Target for AlB3Sb4 (P-43m): density of 4.81 g/cm³, tolerance 0.04 g/cm³. The setting varied is share of Sb replaced by As. Calculations use PET-OMAD-S+D3(BJ) in UPET. Only 0, 25, 50, 75 and 100 % are open for calculation.

Run 1: 50 %, result 5.34 g/cm³.

Result too high, direction unknown. At 25 %: 5.53 g/cm³.

The result moved away from the target, so 100 %, on the other side, is next: 4.81 g/cm³.

At 100 % the result, 4.81 g/cm³, meets the target of 4.81 g/cm³.